The task is to find a crystal with an isotopically pure lattice thermal conductivity at 300 K of 61.3 W/(m K), within 0.7 W/(m K), among 10 crystals that contain magnesium. Calculations run one by one with PET-OMat-S+D3(BJ) in UPET.

The Debye temperature of each candidate is known from earlier calculations. The table below lists them.

\begin{tabular}{lrr}
\hline
candidate & structure & elastic Debye temperature (K) \\
\hline
Mg3PbSe4 & P-43m & 85.15 \\
CsMgSb & P4/nmm & 168.41 \\
Mg3HgSe4 & P-43m & 192.89 \\
MgCu2GeTe4 & I-42m & 198.86 \\
Mg2PI & R-3m & 326.94 \\
RbMgSb & P4/nmm & 192.48 \\
Mg3TeSe2 & I-4m2 & 211.38 \\
MgO & rock salt & 929.48 \\
MgZn2Te2Se & I-4m2 & 213.93 \\
Mg4ZnO5 & I4/mmm & 802.92 \\
\hline
\end{tabular}

For crystals that contain magnesium, earlier results link Debye temperature and isotopically pure lattice thermal conductivity at 300 K. A higher Debye temperature mostly means a higher isotopically pure lattice thermal conductivity at 300 K. The next candidate is chosen on that basis. Mg3TeSe2 is calculated first. It gives 7.2 W/(m K). That is too low. Next comes a crystal with a higher Debye temperature: MgO, at 929.48 K. It gives 60.9 W/(m K). This crystal fits. The search is complete after two runs.